We looked for the biaxial strain in the (001) plane at which TaNb3N4 (Pmm2) has a mean nearest-neighbour distance of 2.200 Å, to within 0.002 Å, using PBE in VASP. Only the settings -3, -2, -1 and 0 % were available for the runs.

At 0 %, the first calculation gave 2.209 Å.

Because stretching a crystal usually moves its atoms apart and the last result was too high, the next setting followed directly: −1 %. Its run gave 2.199 Å.

The value was within the tolerance, so we stopped after two runs.